### Search for the biaxial strain in the (001) plane that yields a target volume per atom in SrTl2PbI6 (C2/m)

The biaxial strain in the (001) plane at which the volume per atom of SrTl2PbI6 (C2/m) reaches 41.603 Å³, within 0.100 Å³, is determined from r2SCAN calculations performed with VASP 6.6.1. Only the settings -4.5, -3, -1.5 and 0 % were accessible to the calculations.

An initial run at 0 % yields 43.072 Å³. Because stretching a crystal usually gives it more volume and the current value was too high, −3 % was chosen for the next run, giving 41.596 Å³. The tolerance is therefore satisfied, and the search was completed after two runs.